Calculations with MACE-MPA-0 in MACE are used to find the share of Hf replaced by In at which the volume per atom of HfN (rock salt) matches 12.36 Å³, with a tolerance of 0.06 Å³. Runs were possible at 0, 25, 50, 75 and 100 % only, and the discussion below is confined to these settings.

As a starting point, the calculation at 25 % gives 11.95 Å³. The value lies below the target. To establish the direction of the dependence, the calculation is repeated at 75 %, where the result is 12.91 Å³.

Drawing a straight line through the two most recent results, the target would be met at approximately 46 %. The calculation is therefore made at 50 %, the nearest available setting, and gives 12.37 Å³. With this result, the target of 12.36 Å³ is met within the tolerance, and the search concludes after three runs.